### Search over biaxial strain in the (0001) plane for a wanted in-plane stress in HfTiS4 (P-3m1)

Search over biaxial strain in the (0001) plane for HfTiS4 (P-3m1), target in-plane stress 2.514 GPa within 0.300 GPa, using PBE+D3(BJ) in GPAW 26.7.0. Choice of setting is restricted to -2, -1, +1 and +2 %.

The first setting, +2 %, gives 3.183 GPa.

Value too high. Because more stretching needs more tensile stress, the search moves to +1 %. Result: 1.658 GPa.

No setting meets the target. The target of 2.514 GPa lies between the results for +1 % and +2 %, but neither is within tolerance. Closest is +2 %, with 3.183 GPa. A straight line between the two results reaches the target at about +1.6 %.